Among 10 crystals that contain indium, which reaches a longitudinal speed of sound of 2.4 km/s to within 0.2 km/s? UPET calculations with PET-MAD-S 1.6, one candidate at a time, will tell. For all candidates, the mean atomic mass is known in advance:

| candidate | structure | mean atomic mass (u) |
|---|---|---|
| Al3GaInN5 | R3m | 33.55 |
| Ga2In2SbP3 | Fmm2 | 72.97 |
| Lu4AlGaIn4N10 | Pm | 69.80 |
| InBH4S | F-43m | 23.10 |
| In2Au2SeS3 | C2 | 99.84 |
| Ca2InAg | Amm2 | 75.71 |
| InCuAg2 | Pmm2 | 98.53 |
| Sc3AlInN5 | R3m | 34.67 |
| InB2P3 | R3 | 38.23 |
| ZnAlInTe2S2 | C2 | 75.21 |

Guide for the choice: in earlier results for crystals that contain indium, the longitudinal speed of sound was mostly lower where the mean atomic mass was higher.

The first candidate is InBH4S, with a longitudinal speed of sound of 3.9 km/s. The value exceeds the target, so the next candidate has a higher mean atomic mass. InB2P3, at 38.23 u, gives 6.5 km/s. The result for InB2P3 moved away from the target, against the rule of thumb, so the mean atomic mass is not all that matters. Since that is too high, InCuAg2, with a higher mean atomic mass of 98.53 u, is next. Result: 3.7 km/s. Above the target. Next is In2Au2SeS3, whose mean atomic mass is higher at 99.84 u, with a result of 2.4 km/s. In2Au2SeS3 reaches 2.4 km/s, close enough to 2.4 km/s, and the search ends after four runs.